Our question: which of 12 crystals that contain oxygen has a maximum zone-centre phonon frequency without LO shift of 824.97 cm⁻¹, within 20.00 cm⁻¹? We calculate the maximum zone-centre phonon frequency without LO shift for one candidate at a time, with PET-OMat-S in UPET.

From earlier calculations, we have the following values of mean nearest-neighbour distance.

```json
[
  {"candidate": "VPO4", "structure": "I-4", "mean nearest-neighbour distance (Å)": 1.6108},
  {"candidate": "HfO2", "structure": "rutile", "mean nearest-neighbour distance (Å)": 2.0951},
  {"candidate": "HfIrMo2O8", "structure": "C2/m", "mean nearest-neighbour distance (Å)": 2.0256},
  {"candidate": "Hf2NbAlO8", "structure": "Cmm2", "mean nearest-neighbour distance (Å)": 1.9850},
  {"candidate": "ZrHf2NbO8", "structure": "Pmm2", "mean nearest-neighbour distance (Å)": 2.0733},
  {"candidate": "ZnNiC2O6", "structure": "R-3", "mean nearest-neighbour distance (Å)": 1.4624},
  {"candidate": "TaIrO4", "structure": "P2_1/c", "mean nearest-neighbour distance (Å)": 2.0002},
  {"candidate": "LaScO3", "structure": "cubic perovskite", "mean nearest-neighbour distance (Å)": 2.2071},
  {"candidate": "Li2VGaO4", "structure": "C2/m", "mean nearest-neighbour distance (Å)": 2.0595},
  {"candidate": "V2MnAuO7", "structure": "C2", "mean nearest-neighbour distance (Å)": 1.7965},
  {"candidate": "Ca2TaFeO6", "structure": "P4/mmm", "mean nearest-neighbour distance (Å)": 2.0949},
  {"candidate": "YbMnO2", "structure": "R-3m", "mean nearest-neighbour distance (Å)": 2.3129}
]
```

Among crystals that contain oxygen, a larger mean nearest-neighbour distance mostly goes with a lower maximum zone-centre phonon frequency without LO shift. This guides our choice. We begin with HfIrMo2O8. Its calculated maximum zone-centre phonon frequency without LO shift is 712.50 cm⁻¹. To bring the value up, the next candidate has a smaller mean nearest-neighbour distance: Hf2NbAlO8 (1.9850 Å). The result is 793.37 cm⁻¹. With the result below the target, the search moved to V2MnAuO7, whose mean nearest-neighbour distance is smaller at 1.7965 Å, and obtained 829.69 cm⁻¹. This crystal is the one we were looking for.